# Finding the strain along [0001] under uniaxial stress at which In2AsP (R3m) reaches a target transverse strain

We now ask at which strain along [0001] under uniaxial stress the transverse strain of In2AsP (R3m) reaches −0.22 %, to within 0.02 %, and we answer this with calculations using PBE in GPAW. The calculations, however, can be carried out only at -1, -0.5, +0.5 and +1 %, so any answer has to come from among these settings.

At −0.5 %, the first calculation gives a value of 0.10 %. So far the result is too high. Physics tells us that a crystal that is stretched in one direction usually shrinks across it, and following that hint we move to +1 %, where the value comes out at −0.23 %. The result therefore lies close enough to the target of −0.22 %, and we stop after two runs.